# The band gap as a criterion for choosing among crystals that contain zinc

We seek, among 12 crystals that contain zinc, a crystal whose band gap is 2.62 eV, to within 0.08 eV. Candidates are calculated one after another with mBJ in VASP. The calculations start from structures relaxed with another method, LDA.

The mean atomic mass of every candidate is already known. The table lists it.

```
candidate           mean atomic mass (u)
ZnGeN2 (R3m)                        41.5
MgZn2O3 (Imm2)                      33.8
CdZnS2 (P-4m2)                      60.5
MgZn3Cd2Se6 (P31m)                  76.6
Zn2GeSnO6 (R3)                      41.8
ZnCdSeS (R3m)                       72.2
Cs2Zn3SN2 (P6/mmm)                  65.3
Zn5Se2S3 (R3m)                      58.1
Sr2ZnMoO6 (Fm-3m)                   43.3
Mg2Zn3O5 (Cm)                       32.5
MgZn2Se3 (Imm2)                     65.3
MgZnO2 (P-4m2)                      30.4
```

Among crystals that contain zinc, a higher mean atomic mass has in earlier results mostly gone together with a smaller band gap. The search draws on this tendency.

We begin with MgZnO2, which gives 3.88 eV.

Since the value is too high, the next candidate should have a higher mean atomic mass. For Sr2ZnMoO6 (43.3 u), the result is 2.66 eV.

With this result the target is met within the tolerance. This crystal is the answer, and the search took two runs.